This study identifies, by calculation, the strain along [001] under uniaxial stress required for the uniaxial stress of Ba2SrTi3O9 (P4/mmm) to equal 1.044 GPa within 0.200 GPa. All runs use PBE as implemented in the unnamed plane-wave code. Runs are available exclusively at -1, -0.5, +0.5 and +1 %, and no intermediate settings were examined.

An initial run at -1 % yields -2.505 GPa. The present value is too low. Because more stretching needs more tensile stress, the appropriate next setting is +0.5 %, and this yields 1.162 GPa. Agreement with 1.044 GPa is thus achieved within the tolerance, concluding the search after two runs. The interpolated setting for exactly 1.044 GPa is approximately +0.452 %.